# Which share of Ga replaced by In gives the wanted density for Sc3Al3Ga5BN12 (P31m)

Question: at which share of Ga replaced by In does the density of Sc3Al3Ga5BN12 (P31m) come to 4.418 g/cm³, within 0.030 g/cm³? I answer it with PET-OMat-S calculations in UPET 0.3.1. I can only run the calculation at 0, 40, 60, 80 and 100 %.

I start at 40 %. It gives 4.732 g/cm³. Above the target. To find the direction, I add a run at 60 %. It gives 4.841 g/cm³. Wrong direction. I go to the other side, 0 %. It gives 4.430 g/cm³. This result is within the tolerance, so no further runs are needed.